The task is to identify, among 13 films that contain silicon, a crystal whose ionisation energy equals 9.50 eV within 0.20 eV. Calculations are performed with HSE06@PBE in GPAW 26.7.0 for one candidate at a time. As a preliminary step, the crystal structures had been relaxed with PBEsol, and these structures were then used unchanged.

Values of the band gap from earlier calculations are available for all candidates and are listed below.

| candidate | crystal structure | film | band gap (eV) |
|---|---|---|---|
| SnSiO4(110) | C222_1 | 5.1 Å | 4.415 |
| Si6Sb2N4O3(010) | – | 8 Å, Sb at the surface | 2.183 |
| SiGeN2O(010) | Cc | 11.3 Å | 3.888 |
| Si3Ge(11-20) | R3m | 11.6 Å, H-capped | 1.545 |
| CsRbSiI5Br(010) | Imm2 | 7.9 Å | 1.486 |
| SiGe2(11-20) | P3m1 | 4.0 Å, H-capped | 2.805 |
| SiC(10-10) | P6_3mc | 8.0 Å, H-capped | 3.772 |
| Si3GeH(010) | – | 13 Å, H-capped, H at the surface | 1.150 |
| Si2Sn(010) | Imm2 | 6.1 Å, H-capped | 1.711 |
| SiO2(100) | I4_1/amd | 3.5 Å | 6.951 |
| Si4F(111) | – | 13 Å, H-capped, F at the surface | 1.466 |
| Si2Ge3Sn(010) | Imm2 | 6.1 Å, H-capped | 1.566 |
| ZnSiO3(100) | C2/m | 5.9 Å | 4.392 |

The choice of candidate follows a trend seen in earlier results for films that contain silicon: where the band gap is larger, the ionisation energy is mostly higher as well.

As the first candidate we take SiGeN2O(010). Its ionisation energy comes out at 7.52 eV. The result is below the target, so we continue with SiO2(100), a candidate with a larger band gap (6.951 eV), and obtain 9.47 eV. After two runs, SiO2(100) is found to meet the target of 9.50 eV, with a value of 9.47 eV.